I wanted to find which of 13 films with (110) faces that contain palladium has a net spin moment per atom of 0.606 μB, within 0.050 μB, calculating the net spin moment per atom for one candidate at a time with r2SCAN in the unnamed code. Before these calculations, I relaxed all structures with PBEsol. Earlier calculations provide the density of states near the Fermi level for all candidates. I list them here.

```
candidate           crystal structure                    film  DOS within 0.2 eV of the Fermi level (states/eV per atom)
InNi6Pd(110)                        –  8 Å, In at the surface                                                      0.934
CoNiPd2(110)                     Pmm2                   6.4 Å                                                      0.885
NiCuPd2(110)                        –  8 Å, Cu at the surface                                                      0.953
Mn2FeCuPd2Si2(110)                  –  8 Å, Cu at the surface                                                      0.404
Ni5Pd3Ru2(110)                      –  9 Å, Ru at the surface                                                      0.978
Ni6PdPt(110)                        –  8 Å, Pt at the surface                                                      1.015
CoPd(110)                        Pmmm                   4.2 Å                                                      0.765
Ni5Cu2Pd3(110)                      –  9 Å, Cu at the surface                                                      1.124
MnCoNiPd(110)                    Pmm2                   8.5 Å                                                      0.632
Mn2FeCoPd2Si2(110)                  –  8 Å, Co at the surface                                                      0.409
MnFePdSi(110)                   F-43m                   8.2 Å                                                      0.556
Ni3Pd(110)                       Pmmm                   8.3 Å                                                      1.092
Mn2CrFePd2Si2(110)                  –  8 Å, Cr at the surface                                                      0.510
```

Earlier results for films with (110) faces that contain palladium link the two properties: a higher density of states near the Fermi level mostly means a smaller net spin moment per atom. I pick the candidate accordingly.

My first calculation was for Mn2FeCuPd2Si2(110). It gave 1.218 μB. Since the value exceeds the target, I took CoPd(110), whose density of states near the Fermi level is higher at 0.765 states/eV per atom. The result was 1.165 μB. The result is above the target. Next came Ni3Pd(110), with a higher density of states near the Fermi level of 1.092 states/eV per atom, which gave 0.693 μB. From a straight line through the last two results, the target lies at a density of states near the Fermi level of about 1.152 states/eV per atom. The run for Ni5Cu2Pd3(110), the nearest remaining candidate at 1.124 states/eV per atom, gave 0.505 μB. After four runs, I am ending the search without a match. Based on the results so far and the rule guiding the search, the crystal I am looking for should have a density of states near the Fermi level between 1.092 states/eV per atom and 1.124 states/eV per atom, but none of the untried candidates falls in that range. The closest result was that of Ni3Pd(110), with 0.693 μB.